The question is at what biaxial strain in the (001) plane the volume per atom of RuO2 (rutile) reaches 10.345 Å³, to within 0.030 Å³. It is answered by calculations with PBEsol in VASP. Worth bearing in mind that runs are limited to -2.4, -1.2, 0, +1.2 and +2.4 %.

At +2.4 % the calculation returns 10.580 Å³. Current result too high. Physically, stretching a crystal usually gives it more volume. That points towards +1.2 %, which returns 10.438 Å³. On a straight line through the last two results, the target would lie at about +0.4 %. The nearest setting to hand is 0 %. It gives 10.286 Å³. Search ends without a match. The target of 10.345 Å³ falls between the results for 0 % and +1.2 %, adjacent settings, and both miss by more than the tolerance. Best available: 0 %, giving 10.286 Å³. Linear interpolation puts the target at roughly +0.5 %.